This page records a search among 13 crystals that contain tin for a Sommerfeld coefficient of 0.88 mJ/(K²·mol of atoms) (tolerance 0.09 mJ/(K²·mol of atoms)). Calculations were done one by one with PBEsol+DMFT in w2dynamics 1.1.5 on the bands of Quantum ESPRESSO 7.5. The crystal structures were relaxed with r2SCAN before these calculations. The DMFT results are for the paramagnetic state at 600 K. The table below gives the quasiparticle mass enhancement of each candidate, taken from earlier calculations.

| candidate | structure | mass enhancement |
|---|---|---|
| AgAuPdSn2 | P3m1 | 1.00 |
| CoSn | P6/mmm | 1.43 |
| NiCuAu2Sn4 | C2/m | 1.06 |
| CoSn | NiAs type | 1.50 |
| Pd3Sn7 | Im-3m | 1.01 |
| Co2Sn3Pb | Fmm2 | 1.41 |
| CuPd2Sn | Heusler | 1.01 |
| CoCuSn4 | P4/mmm | 1.22 |
| Ni4AgSn2Sb | I4/mmm | 1.24 |
| NiPdSn4 | P4/mmm | 1.08 |
| Ga2Co3Sn2 | Immm | 1.53 |
| CoRu5Sn6 | C2/m | 2.21 |
| Mo3Sn | Pm-3n | 1.12 |

I chose the next candidate using a trend from earlier results for crystals that contain tin: where the quasiparticle mass enhancement is larger, the Sommerfeld coefficient is mostly larger as well.

First candidate: Ga2Co3Sn2, with 3.14 mJ/(K²·mol of atoms).

Above the target, so I went to a smaller quasiparticle mass enhancement. NiCuAu2Sn4 (1.06) gives 0.82 mJ/(K²·mol of atoms).

That is close enough to 0.88 mJ/(K²·mol of atoms), so the search ends with this crystal.